# Selecting among sheets that contain tungsten by their electron affinity

The question here is which of 11 sheets that contain tungsten has an electron affinity of 3.84 eV to within 0.10 eV. We calculate the electron affinity candidate by candidate with rev-vdW-DF2, using VASP.

For reference, the table below lists the mean nearest-neighbour distance of each candidate, taken from earlier calculations.

| candidate | form | mean nearest-neighbour distance (Å) |
|---|---|---|
| WBr2O2 | single layer | 2.09 |
| WMoS4 | 2 layers | 2.41 |
| W2TeS3 | 2 layers | 2.46 |
| WMoBr4O4 | single layer | 2.06 |
| WMoTe2Se2 | 2 layers | 2.60 |
| WMoTeSe3 | 2 layers | 2.57 |
| W2TeSe3 | 2 layers | 2.57 |
| WCl2O2 | 2 layers | 2.00 |
| WO2F2 | 3 layers | 1.82 |
| W2Se3S | single layer | 2.48 |
| WTeS | 2 layers | 2.53 |

In earlier results for sheets that contain tungsten, candidates with a larger mean nearest-neighbour distance mostly had a smaller electron affinity, so we let the mean nearest-neighbour distance steer the search.

For WMoBr4O4, the first candidate, we obtain 6.00 eV. This is too high, so we turn to a crystal with a larger mean nearest-neighbour distance: WMoTeSe3, whose mean nearest-neighbour distance is 2.57 Å. It gives 3.86 eV. This is close enough to 3.84 eV to satisfy the tolerance, and we take this crystal as the result.